## Among films that contain scandium, a crystal with the right surface energy

Among 13 films that contain scandium, the search looks for one whose surface energy comes to 2.62 J/m², give or take 0.09 J/m², calculating candidates one by one with PET-OMat-S in UPET 0.3.1. Earlier calculations already provide the mean nearest-neighbour distance of each candidate, listed in the table below.

\begin{tabular}{lrrr}
\hline
candidate & crystal structure & film & mean nearest-neighbour distance (Å) \\
\hline
ScGe(001) & Cmcm & 5.6 Å & 2.6828 \\
ScAl3(111) & Cu3Au type & 11.8 Å & 2.8739 \\
Sc5AlN6(10-10) & P31m & 5.4 Å & 2.0231 \\
ScBi(001) & rock salt & 8.9 Å & 2.9600 \\
Sc2Sb(101) & P4/nmm & 14.7 Å & 2.9453 \\
ScNbC2(11-20) & R-3m & 6.4 Å & 2.1035 \\
ScNiSi(010) & Pnma & 8.0 Å & 2.4498 \\
YSc2InN4(100) & I-4m2 & 11.6 Å & 2.2407 \\
Sc3CoC4(010) & Immm & 10.7 Å & 1.8251 \\
ScTaB2(100) & Pmn2\_1 & 9.4 Å & 2.0738 \\
ScCu3(100) & I4/mmm & 5.9 Å & 2.6301 \\
ScAlN2(110) & P4/mmm & 8.6 Å & 2.0784 \\
ScInSe3(11-20) & P6\_3/mmc & 6.5 Å & 2.5808 \\
\hline
\end{tabular}

Past results for films that contain scandium suggest that a larger mean nearest-neighbour distance mostly comes with a lower surface energy. The search leans on that tendency when picking candidates. To start with, ScAl3(111) is calculated and gives 1.13 J/m². The result falls short, which calls for a crystal with a smaller mean nearest-neighbour distance. The choice falls on ScTaB2(100), at 2.0738 Å, and the calculation gives 2.61 J/m². This is within the tolerance of the target value, so this crystal is the answer.